**Determination of the thickness of a film with (11-20) faces that sets the band gap of MgZnTe2 (P3m1)**

The task is to find the thickness of a film with (11-20) faces at which the band gap of MgZnTe2 (P3m1) reaches 2.8 eV, within 0.1 eV. This is determined by calculations with PBE in GPAW. Settings other than 4.5, 6.7, 8.9 and 11.2 Å cannot be run.

The search starts at 11.2 Å, with a result of 2.1 eV. The first run used a setting at one end of the range, and its result was too low. Only settings on one side of it remain, so 8.9 Å is run next. It gives 2.2 eV.

Continuing in the same direction, a run at 4.5 Å gives 2.8 eV. The deviation from the target is within the tolerance, which ends the search.